**Searching crystals of space group C2/m that contain tellurium for a given density**

Which of these 13 crystals of space group C2/m that contain tellurium has a density of 7.85 g/cm³, within 0.09 g/cm³? We'll check them one by one, using PET-OMat-S in UPET.

Here's the mean atomic mass of each candidate. That part is known already.

| candidate | mean atomic mass (u) |
|---|---|
| Mg6TeSe5 | 55.69 |
| LiTa2AgTe6 | 124.23 |
| PdTeSe | 104.33 |
| VCr2Te4 | 95.05 |
| Sn7TeSe6 | 102.31 |
| Pb6Te5O | 158.10 |
| Hg4Te2SeS | 146.07 |
| Zn4Te2SeS | 78.47 |
| Pb4TeSeS2 | 137.44 |
| Sn5TeSe4 | 103.70 |
| Ag4TeSe2S3 | 81.32 |
| Ge4Te2SeS | 82.09 |
| Pb7Te2S5 | 133.28 |

We look at earlier results for crystals of space group C2/m that contain tellurium. Those with a higher mean atomic mass mostly show a higher density. So we choose with that in mind.

The first run is VCr2Te4, and it gives 6.47 g/cm³. Below target. Next is LiTa2AgTe6, whose mean atomic mass is higher, at 124.23 u. We get 7.89 g/cm³. So this is the crystal we were looking for.